# Finding a target band gap among crystals of space group R3m that contain oxygen

The task is to find which of 10 crystals of space group R3m that contain oxygen has a band gap of 1.9 eV, within 0.1 eV. We calculate the band gap for one candidate at a time with LDA in SIESTA 5.4.2. The crystal structures had been relaxed with PBEsol before these calculations.

We already know the mean atomic mass of all candidates. Here it is:

```json
[
  {"candidate": "AlGaHgO4", "mean atomic mass (u)": 52},
  {"candidate": "HfCrNO", "mean atomic mass (u)": 65},
  {"candidate": "BaSrZr2O6", "mean atomic mass (u)": 50},
  {"candidate": "In2O3", "mean atomic mass (u)": 56},
  {"candidate": "LiNbO3", "mean atomic mass (u)": 30},
  {"candidate": "ScZnInO4", "mean atomic mass (u)": 41},
  {"candidate": "NbInO3", "mean atomic mass (u)": 51},
  {"candidate": "HfSnNO", "mean atomic mass (u)": 82},
  {"candidate": "Zr2HfTiO8", "mean atomic mass (u)": 45},
  {"candidate": "ZnCuO2", "mean atomic mass (u)": 40}
]
```

Within crystals of space group R3m that contain oxygen, earlier results link the two properties. Crystals with a higher mean atomic mass mostly have a smaller band gap, and we pick the next candidate with this in mind.

For HfCrNO, the first crystal we try, the result is 0.0 eV. Too low. We pick ScZnInO4, whose mean atomic mass is lower at 41 u, and obtain 1.9 eV. This is the crystal we were looking for, so the search stops here.